This record covers a search among 14 crystals that contain silicon for a band gap of 4.9 eV within 0.2 eV. The band gap of each candidate was calculated individually, using revTPSS in VASP 6.6.1. The structures were not relaxed in these runs. They had been relaxed earlier with PBEsol. For all candidates, the mean atomic mass was available beforehand, as listed below.

```
candidate           mean atomic mass (u)
SiO2 (P2_13)                       20.03
Si2C3 (R3m)                        18.44
Ta3Si3C5 (Cm)                      62.47
V2CoNiSi2 (P-4m2)                  45.95
SiGe3 (P3m1)                       61.49
Si3Ge3Sn4 (R3m)                    77.70
MgSiP2 (I-42d)                     28.58
HfTiSi2 (Pmc2_1)                   70.63
CaLi2SiO4 (P3_121)                 18.25
TiSiC2 (P3m1)                      24.99
Zr2Si3C5 (R3m)                     32.68
SiPbC2 (P3m1)                      64.83
Sc2SiGeO7 (Cm)                     27.51
WMoSi (P3m1)                      102.62
```

The choice was guided by earlier results for crystals that contain silicon, among which a higher mean atomic mass mostly went with a smaller band gap. The first candidate was HfTiSi2, with a band gap of 0.0 eV. Too low. The next candidate, CaLi2SiO4, had a lower mean atomic mass (18.25 u) and gave 5.0 eV. The result met the target of 4.9 eV within the tolerance, so this was the crystal being sought.